**The density of crystals of three elements and the selection of a candidate**

Among 13 crystals of three elements, the aim is to find one with a density of 4.59 g/cm³, within 0.20 g/cm³, calculating one candidate at a time with PBEsol+D4 in GPAW 26.7.0. The following table gives the known mean atomic mass of every candidate.

```
candidate                  mean atomic mass (u)
HfPbO3 (cubic perovskite)                  86.7
MgCdS2 (P4/mmm)                            50.2
PbZrO3 (cubic perovskite)                  69.3
SnSeS (P3m1)                               76.6
BaTaO3 (cubic perovskite)                  73.3
BaTiO3 (P4mm)                              46.6
CsSnI3 (cubic perovskite)                 126.5
TaSeS (P3m1)                               97.3
MgAl2C2 (P-3m1)                            20.5
Zr2AlSi (Amm2)                             59.4
Zn2SeS (P-4m2)                             60.4
ZrSiS (P4/nmm)                             50.5
KAlO3 (cubic perovskite)                   22.8
```

As earlier results for crystals of three elements show, those with a higher mean atomic mass tend to have a higher density, which serves as a guide in choosing candidates.

The first candidate is KAlO3, with a density of 3.45 g/cm³. With the value too low, MgCdS2 follows, having a higher mean atomic mass of 50.2 u. It gives 4.55 g/cm³. Since the result is close enough to the target of 4.59 g/cm³, this is the crystal sought, found after two runs.